One by one, 12 films that contain tin are calculated with r2SCAN in VASP 6.6.1, with the goal of finding a surface energy of 0.523 J/m² within 0.040 J/m². The mean nearest-neighbour distance of every candidate is already known from earlier calculations and is collected below.

| candidate | crystal structure | film | mean nearest-neighbour distance (Å) |
|---|---|---|---|
| Cu2SnS3(010) | Cc | 17.5 Å | 2.30 |
| Rb2SnCl6(111) | Fm-3m | 17.5 Å | 2.69 |
| Mg2PtSn(0001) | P6_3/mmc | 16.9 Å | 2.71 |
| AuSn(110) | CsCl type | 9.9 Å | 2.96 |
| ZnSnO3(0001) | R-3 | 14.0 Å | 2.00 |
| Sr2HfSnO6(100) | I4/m | 8.5 Å | 2.11 |
| Cs2SnBr6(111) | Fm-3m | 6.2 Å | 2.88 |
| Ni3Sn2Bi2(001) | C2/m | 10.5 Å | 2.57 |
| CdSnPbTe3(11-20) | P3m1 | 4.4 Å | 2.91 |
| Si2Ge2SnC(11-20) | P3m1 | 3.8 Å | 2.11 |
| ZnSnSb2(110) | I-42d | 4.4 Å | 2.67 |
| LiMgPdSn(110) | F-43m | 9.1 Å | 2.72 |

For films that contain tin, earlier results indicate that the surface energy is mostly lower where the mean nearest-neighbour distance is larger. This relation helps in choosing which candidate to try. Starting with Sr2HfSnO6(100), we obtain a surface energy of 1.429 J/m². Being above the target, this result leads us to Cs2SnBr6(111), which has a larger mean nearest-neighbour distance of 2.88 Å. The calculation returns 0.080 J/m². A linear estimate from the last two results suggests a mean nearest-neighbour distance near 2.63 Å. The closest remaining candidate is ZnSnSb2(110), with 2.67 Å, which yields 0.459 J/m². This is too low, so a crystal with a smaller mean nearest-neighbour distance is chosen next: Ni3Sn2Bi2(001), with a mean nearest-neighbour distance of 2.57 Å. It gives 0.430 J/m². The result for Ni3Sn2Bi2(001) moved away from the target, against the rule of thumb, so the mean nearest-neighbour distance is evidently not all that matters. The search continues. Being below the target, this result leads us to Cu2SnS3(010), which has a smaller mean nearest-neighbour distance of 2.30 Å. The calculation returns 0.506 J/m². The search thus ends with this crystal, which matches the target of 0.523 J/m² within the tolerance. In total it took five runs.